AlSb (zinc blende): the pressure required for a given volume per atom

Calculations with PBE+SOC in VASP were used to find the pressure at which AlSb (zinc blende) has a volume per atom of 29.705 Å³, within 0.060 Å³. Calculations are restricted to the settings 0, 0.5, 1 and 2 GPa, and no others can be run.

At 0 GPa, the first run gave 30.274 Å³. So far the value is too high. The next setting, 0.5 GPa, was picked on the side indicated by the fact that pressure lowers the volume per atom, and it gave 29.977 Å³. From a straight line through the last two runs, the target is expected at about 0.96 GPa. The closest available setting is 1 GPa, and it gave 29.693 Å³. The tolerance is met by this value, so the search was concluded.

The runs referred to above are summarised in the following table, in the order in which they were performed.

| pressure (GPa) | volume per atom (Å³) |
|---|---|
| 0 | 30.274 |
| 0.5 | 29.977 |
| 1 | 29.693 |